## Screening crystals that contain aluminium by Sommerfeld coefficient

The search covers 11 crystals that contain aluminium. The goal is a Sommerfeld coefficient within 0.20 mJ/(K²·mol of atoms) of 5.15 mJ/(K²·mol of atoms), computed with PBEsol+DMFT in w2dynamics for one candidate after another. The crystal structures had been relaxed with r2SCAN before these calculations. The calculations assume a paramagnet at 600 K. Known quasiparticle mass enhancements from earlier calculations, one per candidate:

| candidate | structure | mass enhancement |
|---|---|---|
| Li2AlRh | F-43m | 1.0 |
| Ti2AlN | P6_3/mmc | 1.2 |
| Al2Ni2CuAg5 | Pm | 2.0 |
| AlGa2Co2 | P-3m1 | 1.4 |
| NbAl5Rh4 | P4/mmm | 1.1 |
| Al5Mo | R32 | 1.0 |
| Al3NiIrRu | P3m1 | 1.2 |
| AlCuRh2 | P4/mmm | 1.2 |
| Ti2AlW | P4_2/mmc | 1.2 |
| Sc2Al4FeGe2 | I4/mmm | 1.1 |
| AlNi2Cu3O6 | C2/m | 1.9 |

Earlier calculations on crystals that contain aluminium show quasiparticle mass enhancements and Sommerfeld coefficients rising mostly together: a larger quasiparticle mass enhancement tends to come with a larger Sommerfeld coefficient. The search relies on this. The first calculation, for Ti2AlW, gives a Sommerfeld coefficient of 4.86 mJ/(K²·mol of atoms). The result lies below the target. A crystal with a larger quasiparticle mass enhancement comes next, AlGa2Co2 (1.4), and gives 3.12 mJ/(K²·mol of atoms). Contrary to what its quasiparticle mass enhancement suggests, the value for AlGa2Co2 moved away from the target. Factors other than the quasiparticle mass enhancement matter, and the search goes on. Since the value falls short of the target, we pick AlNi2Cu3O6, with a larger quasiparticle mass enhancement of 1.9. Its result is 5.06 mJ/(K²·mol of atoms). This is the crystal the search was looking for. It took three runs.